### Finding the pressure at which Nb2W2Mo3 (R3m) reaches a target volume per atom

The aim is the pressure that brings the volume per atom of Nb2W2Mo3 (R3m) to 15.89 Å³, within 0.06 Å³. Calculations with PBEsol in SIESTA 5.4.2 answer this. Calculations are available only at 0, 5, 10 and 20 GPa.

We start at 5 GPa, which gives 16.19 Å³. The current value is too high, and pressure lowers the volume per atom. Accordingly, 20 GPa is tried next and yields 15.36 Å³.

From a straight line through the last two results, the target lies at about 10.4 GPa. We run at 10 GPa, the nearest setting available, and obtain 15.89 Å³. This lies within tolerance, so the search stops after three runs.